The question here is which thickness of a film with (110) faces brings the mean nearest-neighbour distance of ZrTiC2 (P4/mmm) to 2.203 Å within 0.001 Å. It is answered with r2SCAN+D3(BJ)-ATM calculations in the unnamed code. At settings other than 6.8, 11.4, 15.9 and 20.5 Å, no runs could be done.

The search begins at 6.8 Å, and the result there is 2.196 Å. With the first run at the limit of the range and its value too low, only the settings on the far side were left to try. 11.4 Å came next and gave 2.203 Å. This meets the target within the tolerance, which ended the search.